Goal: find which of 14 crystals that contain beryllium has a formation energy of -0.894 eV/atom, within 0.050 eV/atom. Candidates are calculated one at a time with PBEsol in ABINIT.

Earlier calculations have already provided the mean nearest-neighbour distance of every candidate:

| candidate | mean nearest-neighbour distance (Å) |
|---|---|
| BeSn2PbAs4 (I-4) | 2.4377 |
| VBeFe2 (Heusler) | 2.3524 |
| Be2HgP2 (P-3m1) | 2.3136 |
| ZnBeTeSe (P3m1) | 2.3315 |
| BeHgSn2As4 (I-4) | 2.4032 |
| Be2Ge (antifluorite) | 2.3089 |
| Mg2BeCdS4 (Cm) | 2.2817 |
| BeS3 (P-42_1m) | 2.1201 |
| Be4TeSe3 (P-43m) | 2.2612 |
| Zn2BeS3 (R3m) | 2.2038 |
| MgBe2P2 (P-3m1) | 2.2899 |
| ZnBeO2 (C2/m) | 1.6575 |
| CaBe2P2 (P-3m1) | 2.3481 |
| BeCuSn2As4 (I-4) | 2.3585 |

Among crystals that contain beryllium, a larger mean nearest-neighbour distance has mostly gone with a higher formation energy in earlier results, and the choice follows this.

Run 1, Be4TeSe3: -0.660 eV/atom.

Too high. We move to a smaller mean nearest-neighbour distance and take Zn2BeS3 (2.2038 Å), which gives -0.885 eV/atom.

This crystal is therefore the one looked for. Search complete after two runs.